**Setting the lattice parameter a of HfS2 (CdI2 type) by adjustment of pressure**

Calculations with rVV10 in the unnamed code are used to find the pressure that brings the lattice parameter a of HfS2 (CdI2 type) to 3.6353 Å within 0.0050 Å. Only the following settings can be evaluated: 0, 2, 4 and 8 GPa.

The first run, at 0 GPa, gives 3.6680 Å.

The value so far is too high. Since pressure usually shortens the lattice parameters, the next run uses 2 GPa, which gives 3.6365 Å.

This meets the tolerance, and the search is complete after two runs.